Task: find the biaxial strain in the (001) plane at which NiCu2Ag3Sn2 (Pm) has a density of 8.833 g/cm³ (tolerance 0.020 g/cm³). Calculations are run with PET-OMat-S in UPET 0.3.1. No settings other than 0, +1.5, +3 and +4.5 % can be run.

The first run is made at 0 %. Result: 9.254 g/cm³.

The value so far is too high. Since stretching a crystal usually lowers its density, the next setting was taken on the side this indicates: +1.5 %, which gave 9.136 g/cm³.

A straight line through the last two runs reaches the target at about +5.4 %. The nearest available setting, +4.5 %, gives 8.838 g/cm³.

This is within the tolerance, and the search ends.